Goal: among 12 crystals of space group Immm, one with a Young's modulus of 299.7 GPa, within 10.0 GPa. The Young's modulus is calculated per candidate with PET-MAD-S 1.6 in UPET. Earlier calculations give the mean nearest-neighbour distance for every candidate. These values are collected in the following table.

| candidate | mean nearest-neighbour distance (Å) |
|---|---|
| Hf4WC5 | 2.26 |
| Pb3Se2S | 3.03 |
| Hf2VCN2 | 2.20 |
| Sc2InN3 | 2.24 |
| NbMo3 | 2.74 |
| Sc2AlN3 | 2.11 |
| Cd2HgF6 | 2.34 |
| Sc2GaN3 | 2.16 |
| MgHfB4 | 2.03 |
| AlMo3 | 2.65 |
| Y2Sc2InN5 | 2.30 |
| Na9SbP2 | 3.01 |

Earlier results for crystals of space group Immm show that those with a larger mean nearest-neighbour distance mostly have a lower Young's modulus. This guides the choice of the next candidate. The first candidate is NbMo3. Its Young's modulus comes out as 213.4 GPa. Since the value is below the target, the next choice is AlMo3, whose mean nearest-neighbour distance is smaller at 2.65 Å. The result is 265.4 GPa. The result falls short of the target. We pick a crystal with a smaller mean nearest-neighbour distance, Cd2HgF6 at 2.34 Å, and obtain 84.9 GPa. Against expectation, Cd2HgF6 moved the result away from the target. The mean nearest-neighbour distance alone does not decide, and the search continues. Since the value is below the target, the next choice is MgHfB4, whose mean nearest-neighbour distance is smaller at 2.03 Å. The result is 329.6 GPa. The last two results, joined by a straight line, point to a mean nearest-neighbour distance near 2.07 Å. Running Sc2AlN3, whose mean nearest-neighbour distance of 2.11 Å is the nearest among those left, gives 399.6 GPa. Sc2AlN3 went the wrong way relative to the target. The mean nearest-neighbour distance does not tell the whole story, so the search continues. We need a lower value and therefore a larger mean nearest-neighbour distance. The next candidate, Y2Sc2InN5 (2.30 Å), yields 296.2 GPa. This crystal is the one that was looked for, and the search ends.